The aim is to find, among 12 films with (001) faces, one whose electron affinity comes to 1.454 eV, within 0.200 eV. I ran PBE in GPAW for one candidate at a time. I took the crystal structures as relaxed with PBEsol and did not relax them again.

Here are the candidates with their band gap, as found in earlier calculations:

<table>
<tr><th>candidate</th><th>crystal structure</th><th>film</th><th>band gap (eV)</th></tr>
<tr><td>Li3Cu2I5(001)</td><td>–</td><td>15 Å, Cu at the surface</td><td>0.4</td></tr>
<tr><td>MgNb2O5(001)</td><td>Cmcm</td><td>4.9 Å</td><td>1.2</td></tr>
<tr><td>SiGeO4(001)</td><td>P2_1</td><td>21.1 Å</td><td>2.9</td></tr>
<tr><td>Si3Ge(001)</td><td>P2/m</td><td>13.4 Å, H-capped</td><td>0.8</td></tr>
<tr><td>Li4NF(001)</td><td>I4_1/a</td><td>7.4 Å</td><td>0.9</td></tr>
<tr><td>Li2CO3(001)</td><td>C2/c</td><td>5.6 Å</td><td>5.0</td></tr>
<tr><td>Sb2O3(001)</td><td>Pccn</td><td>10.8 Å</td><td>1.9</td></tr>
<tr><td>Ta3In3Se4O8(001)</td><td>–</td><td>8 Å, Se at the surface</td><td>0.4</td></tr>
<tr><td>Zr3Sn2O10(001)</td><td>–</td><td>8 Å, Sn at the surface</td><td>1.5</td></tr>
<tr><td>RbLiF2(001)</td><td>C2/c</td><td>11.6 Å</td><td>5.1</td></tr>
<tr><td>KCl(001)</td><td>rock salt</td><td>6.2 Å</td><td>4.9</td></tr>
<tr><td>BaLaScHfO6(001)</td><td>–</td><td>9 Å, Sc at the surface</td><td>3.6</td></tr>
</table>

I chose candidates using a trend from earlier results for films with (001) faces. Within this group, a larger band gap is mostly accompanied by a smaller electron affinity.

I calculated Sb2O3(001) first. The result was 3.110 eV. The result was above the target, so the next run was BaLaScHfO6(001), with its larger band gap of 3.6 eV. It gave 2.168 eV. Following a straight line through the last two results leads to a band gap of about 4.9 eV. I ran KCl(001), the nearest remaining candidate at 4.9 eV, and obtained 1.281 eV. That matches the target of 1.454 eV within the tolerance, which makes this crystal the one sought. The search took three runs.